Among 8 crystals with the rock-salt structure, one with a minimum direct gap of 3.317 eV, within 0.100 eV, is sought. Candidates are calculated one at a time with HSE06@PBE in GPAW 26.7.0. Geometries come from a prior relaxation with PBE.

The candidates, with their known mean atomic mass:

| candidate | mean atomic mass (u) |
|---|---|
| CaO | 28 |
| TlF | 112 |
| MgO | 20 |
| LiH | 4 |
| BaS | 85 |
| SrO | 52 |
| AgI | 117 |
| KF | 29 |

For crystals with the rock-salt structure, earlier results link a higher mean atomic mass mostly to a smaller minimum direct gap. The search uses this to choose candidates.

For LiH, the first candidate, the minimum direct gap is 3.985 eV.

Too high. Next is MgO, whose mean atomic mass is higher at 20 u, giving 6.178 eV.

Contrary to the rule of thumb, the value for MgO departs from the target. Other factors than mean atomic mass matter, and the search goes on. Since the value is too high, the search moves to a higher mean atomic mass: TlF (112 u), giving 3.281 eV.

The result is within the tolerance, and this crystal is the one sought.